This search goes through 10 films that contain selenium looking for an electron affinity of 3.85 eV within 0.03 eV. The electron affinity of each candidate comes from a separate TPSS calculation in VASP. Before these calculations, the crystal structures had been relaxed with r2SCAN. For reference, the candidates and their band gaps from earlier calculations are:

\begin{tabular}{lrrr}
\hline
candidate & crystal structure & film & band gap (eV) \\
\hline
Sn3Te2Se(010) & C2/m & 13.1 Å & 0.60 \\
Sn3TeSe2(100) & Immm & 8.7 Å & 0.51 \\
SnPbTeSe(11-20) & R3m & 8.8 Å & 0.94 \\
Pb5Se2S3(010) & Immm & 12.2 Å & 1.32 \\
ZnSe(110) & zinc blende & 6.0 Å & 2.18 \\
GeSn2Te2Se(11-20) & P3m1 & 4.3 Å & 1.00 \\
Mg2SeS(100) & Pmmn & 3.8 Å & 2.27 \\
Pb2SeS(100) & P4/nmm & 6.4 Å & 0.79 \\
MgZn2Se3(010) & Imm2 & 18.3 Å & 2.13 \\
LaSeF(11-20) & P6\_3/mmc & 8.4 Å & 2.15 \\
\hline
\end{tabular}

For films that contain selenium, earlier calculations suggest that as band gap rises, electron affinity tends to fall. The choice of the next candidate follows this trend.

For Pb2SeS(100), the first candidate, we get 3.74 eV. We need to go up, so we try Sn3Te2Se(010), whose band gap of 0.60 eV is smaller. The calculation gives 3.86 eV. The result lies within the tolerance, which makes this crystal the answer.